Which of the crystals that contain nitrogen has the wanted band gap

Here the candidates are 11 crystals that contain nitrogen, and the target is a band gap of 1.29 eV within 0.10 eV. We compute it with PBE in the unnamed code for one crystal at a time. Previous calculations have already given the mean nearest-neighbour distance of all candidates, summarised below.

```
candidate,mean nearest-neighbour distance (Å)
In2CN (P4/mmm),2.3811
SiGeSnN4 (P2_1/m),1.8172
NbN (NiAs type),2.2146
TiNb4CN4 (R3m),2.1807
ZrCrMoN3 (P3m1),2.1346
Si3Ge3N8 (Cc),1.7662
Si3N4 (I-43d),1.7565
ScAlIn2N4 (Fmmm),2.1885
Zr2Pb2I3N3 (Pmm2),2.5734
ZrHf2N4 (Pm),2.0575
AlGa7As6N2 (R3m),2.2865
```

Earlier results for crystals that contain nitrogen show that those with a larger mean nearest-neighbour distance mostly have a smaller band gap. We use this to decide which candidate to try next.

The first calculation, for Zr2Pb2I3N3, gives 0.00 eV.

The result is below target, so AlGa7As6N2, with a smaller mean nearest-neighbour distance of 2.2865 Å, is next. It gives 0.00 eV.

With the value too low, the next choice is ZrHf2N4, which has a smaller mean nearest-neighbour distance of 2.0575 Å and gives 2.22 eV.

A straight line through the last two results puts the target at a mean nearest-neighbour distance of about 2.1534 Å. Of the crystals left, ZrCrMoN3 comes nearest (2.1346 Å), and it gives 0.00 eV.

After four runs, we can close the search without a hit. The results and the guiding rule place the wanted mean nearest-neighbour distance between 2.0575 Å and 2.1346 Å, and no remaining candidate lies there. The nearest value we found belongs to ZrHf2N4, with 2.22 eV.